### Dependence of the density of states near the Fermi level of ZrNb7 (P2/m) on biaxial strain in the (100) plane

A search was made for the biaxial strain in the (100) plane that brought the density of states near the Fermi level of ZrNb7 (P2/m) to 1.528 states/eV per atom, within 0.005 states/eV per atom, using calculations with PBEsol in GPAW 26.7.0. Only the settings -2.25, -1.5, -0.75 and 0 % were accessible to the calculations.

Starting at 0 %, the calculation gave a value of 1.559 states/eV per atom. Because the opening run sat at an extreme of the range and its result exceeded the target, the search continued from the one side left open. Setting −1.5 % was tried next and yielded 1.514 states/eV per atom. A straight line through the last two results reached the target at about −1.03 %. The nearest available setting was −0.75 %, which gave 1.537 states/eV per atom. The target of 1.528 states/eV per atom lay between the results for the neighbouring settings −1.5 % and −0.75 %, but neither came within the tolerance. The closer of the two was −0.75 %, with 1.537 states/eV per atom. A straight-line interpolation between the two results placed the target at about −1.04 %.